For Ga3AlN4 (P3m1), the pressure giving a lattice parameter a of 3.17 Å within 0.01 Å is located with PBE calculations in GPAW 26.7.0. Computations were restricted to 0, 5, 10 and 20 GPa.

The first run, at 0 GPa, gives 3.23 Å. 10 GPa is chosen next because the value is too high and pressure usually shortens the lattice parameters. It gives 3.17 Å. This meets the target within tolerance, which ends the search.